Target Fermi velocity for GaCuO2 (P3m1): search over pressure

The aim is to find the pressure at which GaCuO2 (P3m1) has a Fermi velocity of 1.054 ×10⁵ m/s, to within 0.010 ×10⁵ m/s. Calculations use PBE+D3 in VASP 6.6.1. Calculations can be done at 0, 2, 4 and 6 GPa only, which sets the resolution of the answer.

The search begins at 2 GPa, which gives 1.199 ×10⁵ m/s. Too high, but a single run does not tell us the direction. At 6 GPa the result is 1.054 ×10⁵ m/s. That meets the target of 1.054 ×10⁵ m/s within the tolerance. The search ends after two runs.